The share of B replaced by Al at which the in-plane Young's modulus of BN (single layer) reaches 181.62 N/m, within 8.00 N/m, is sought. It is determined by calculations with PBEsol in Quantum ESPRESSO 7.5. No settings other than 0, 25, 50, 75 and 100 % are available for runs.

Starting at 0 %, the calculation yields 277.03 N/m.

The first run was made at an extreme of the available settings, and the value obtained was too high. Only the settings on one side therefore remain, and 50 % is taken next. It gives 147.43 N/m.

The results at 0 % and 50 % bracket the target. The next run, at 25 %, yields 183.11 N/m.

With this result inside the tolerance, the search is complete after three runs.